The search here runs through 10 crystals of space group Pa-3, looking for a band gap of 8.1 eV within 0.1 eV. Each candidate is calculated in turn with r2SCAN+D3(BJ), using the unnamed plane-wave code. The table below lists the mean nearest-neighbour distance of each candidate, taken from earlier calculations.

| candidate | mean nearest-neighbour distance (Å) |
|---|---|
| LaTe2 | 3.2235 |
| ZrTe2 | 2.9210 |
| SiSe2 | 2.5057 |
| RuS2 | 2.2350 |
| N | 1.0928 |
| PtS2 | 2.3951 |
| GeN2 | 1.6352 |
| HfS2 | 2.5587 |
| Te2C | 1.9039 |
| IrO2 | 1.9926 |

A useful pattern holds for crystals of space group Pa-3 in earlier results: a larger mean nearest-neighbour distance mostly comes with a smaller band gap. Starting with IrO2, the calculation gives 0.0 eV. To bring the value up, a crystal with a smaller mean nearest-neighbour distance is chosen: N, at 1.0928 Å. It gives 8.1 eV. This crystal fits, and the search ends here.